### Screening silver-doped crystals that contain gold for a chosen change in volume per atom

The task is to find which of 8 silver-doped crystals that contain gold has a change in volume per atom of 0.23 %, within 0.01 %. The change in volume per atom is calculated one candidate at a time with PET-MAD-S 1.6 in UPET 0.3.1. The table below lists the distance to the site's neighbours for each candidate, as known from earlier calculations.

| candidate | crystal structure | defect | mean distance to neighbours (Å) |
|---|---|---|---|
| ThAl2Au2 | P4/nmm | Ag-doped, cell of 30 atoms | 2.60 |
| Au2Bi | cubic Laves | Ag-doped, cell of 24 atoms | 3.29 |
| In3Au4Sn3 | P3m1 | Ag-doped, cell of 30 atoms | 2.87 |
| NaAu2 | cubic Laves | Ag-doped, cell of 24 atoms | 2.76 |
| AlGaAu | R-3m | Ag-doped, cell of 24 atoms | 2.64 |
| ScAuSn | half-Heusler | Ag-doped, cell of 48 atoms | 2.81 |
| CuAuSn2 | R3 | Ag-doped, cell of 24 atoms | 2.79 |
| Au | bcc | Ag-doped, cell of 32 atoms | 2.85 |

Among silver-doped crystals that contain gold, a larger distance to the site's neighbours has mostly gone with a smaller change in volume per atom in earlier results. I used that to guide the choice. Starting with Ag-doped Au, the calculated change in volume per atom is 0.02 %. Since the value falls short, the next candidate is Ag-doped NaAu2, whose distance to the site's neighbours of 2.76 Å is smaller. The result is 0.01 %. The rule of thumb did not hold for Ag-doped NaAu2, whose value moved away from the target. The distance to the site's neighbours is only part of the picture, and the search goes on. Since the value falls short, the next candidate is Ag-doped AlGaAu, whose distance to the site's neighbours of 2.64 Å is smaller. The result is 0.23 %. This is close enough to the target of 0.23 %, so the search ends here, after three runs.